### Target density for TaNi2 (I4/mmm): search over strain along [110] under uniaxial stress

Using the unnamed code with PBEsol, we vary the strain along [110] under uniaxial stress for TaNi2 (I4/mmm) until its density comes to 12.86 g/cm³, within 0.01 g/cm³. The setting can take the values -1, 0, +1 and +2 %, and runs at intermediate settings are not possible.

The first run, at 0 %, gives 12.93 g/cm³.

The current result is too high, and stretching a crystal usually lowers its density. The search accordingly continues with +1 % and obtains 12.86 g/cm³.

This is within the tolerance, so the search stops here.